Among 9 crystals of space group P3m1, I searched for one whose effective hole mass is 0.286 mₑ to within 0.040 mₑ. Each candidate was calculated separately with LAK in VASP 6.6.1. All structures used here had first been relaxed with PBE.

For each candidate, the minimum direct gap from earlier calculations is as follows.

\begin{tabular}{lr}
\hline
candidate & minimum direct gap (eV) \\
\hline
Si3Sn2C5 & 2.538 \\
Be2CdHgSe4 & 1.277 \\
InAgPCl & 1.524 \\
LaScAl2O6 & 3.814 \\
Si3Pb2C5 & 0.553 \\
Zn2Pb2TeS3 & 1.842 \\
LiYTeSe & 2.398 \\
LaScO3 & 4.203 \\
Be2CdHgTe4 & 1.202 \\
\hline
\end{tabular}

I guide the choice by a trend seen in earlier results for crystals of space group P3m1: those with a larger minimum direct gap mostly have a larger effective hole mass.

I began with Zn2Pb2TeS3, whose effective hole mass I calculated as 0.700 mₑ. To bring the value down, I picked Be2CdHgTe4, with a smaller minimum direct gap (1.202 eV), and got 0.293 mₑ. This is the crystal the search was meant to find, and no further candidates need checking.